The band gap of AgNbO3 (P4/mbm) is to be brought to 0.68 eV, within 0.01 eV, by choosing the biaxial strain in the (001) plane. Each run is an LDA calculation in VASP. All structures were first relaxed using PBEsol. Only -2, -1, 0, +1 and +2 % may be used as settings for the runs.

A first calculation at −2 % yields 0.65 eV. Since the first run was already at an end of the range and came out too low, all remaining settings lie on one side. −1 % is next and gives 0.69 eV. The result agrees with the target of 0.68 eV within the tolerance, so no further runs are needed. Exactly 0.68 eV corresponds, by interpolation, to about −1.25 %.